Task: among 11 crystals of space group P3m1, identify one whose volume per atom is 20.63 Å³ to within 0.70 Å³. The volume per atom is obtained with r2SCAN calculations in VASP, one crystal at a time.

The candidates are listed below with their mean atomic mass, which is known beforehand.

```
candidate     mean atomic mass (u)
SiGeSn                          73
GePb4C                         152
HfTa3Al2C2                     100
ZrTaC                           95
In3Ni2Cu3Pd4                    90
KLaMgH6                         23
Zr2HfPb3Se9                    113
ZrNb3C2N2                       53
ZnBeCdSe3                       71
MgHgTe2                        120
Al2In2AsN3                      50
```

In earlier results for crystals of space group P3m1, the mean atomic mass and volume per atom mostly rise together, a higher mean atomic mass going with a larger volume per atom. This shapes the choice.

The calculation for In3Ni2Cu3Pd4, taken first, gives 14.70 Å³. The result is too low, so a crystal with a higher mean atomic mass comes next: MgHgTe2, with a mean atomic mass of 120 u. It gives 34.67 Å³. A linear estimate from the last two results gives a mean atomic mass of roughly 99 u. The closest remaining candidate is HfTa3Al2C2, at 100 u, which gives 14.74 Å³. The linear estimate for the mean atomic mass is about 106 u. The nearest candidate left is Zr2HfPb3Se9 (113 u), giving 29.87 Å³. Result: no crystal found. On the evidence so far and the rule behind the search, the mean atomic mass of the crystal sought is expected to lie between 100 u and 113 u. The remaining candidates all fall outside this range. For reference, the closest value was 14.74 Å³, obtained for HfTa3Al2C2.